The question is which of 12 crystals of space group Imm2 that contain carbon has a transverse speed of sound of 2.146 km/s, within 0.090 km/s. I calculated the transverse speed of sound for one candidate at a time, with PET-MAD-S 1.6 in UPET.

Below is the mean atomic mass of each candidate, known before the search.

| candidate | mean atomic mass (u) |
|---|---|
| Zr3Hf2SiCN3 | 71.28 |
| TaNbC2 | 74.47 |
| Ti2Mo2CN | 52.28 |
| HfTaNbC3 | 81.40 |
| Ge2SnC3 | 50.00 |
| Zr2NbCN2 | 52.56 |
| ZrHf4C4N | 86.72 |
| Ti2NbCN2 | 38.11 |
| Si4SnC | 40.51 |
| TiSi4C5 | 22.03 |
| GePb5C4 | 115.67 |
| Ge3Sn2C | 77.89 |

Among crystals of space group Imm2 that contain carbon, a higher mean atomic mass mostly goes with a lower transverse speed of sound. That is what earlier results show. It guided my choice here. The first candidate is Si4SnC. Its transverse speed of sound comes out as 3.984 km/s. The result is above the target. I moved to a crystal with a higher mean atomic mass, HfTaNbC3 with 81.40 u. It comes out at 3.781 km/s. Too high, so I picked GePb5C4, whose mean atomic mass is higher at 115.67 u. Its result is 2.103 km/s. This is the one. The search among the crystals stops here.